We seek the biaxial strain in the (001) plane for which the density of ScRu (CsCl type) equals 7.29 g/cm³ within 0.01 g/cm³. The calculations are done with CHGNet 0.3.0 using the chgnet package. Calculations could be carried out at -1.5, -0.75, 0, +0.75 and +1.5 % and at no other settings.

A first calculation at 0 % returns 7.32 g/cm³. The result so far is too high. It is known that stretching a crystal usually lowers its density. The next run therefore uses +1.5 %. It gives 7.26 g/cm³.

By a linear estimate, the target lies at roughly +0.75 %. The run is made at +0.75 %, the nearest available setting. It returns 7.29 g/cm³. The tolerance is met, and the search stops after three runs.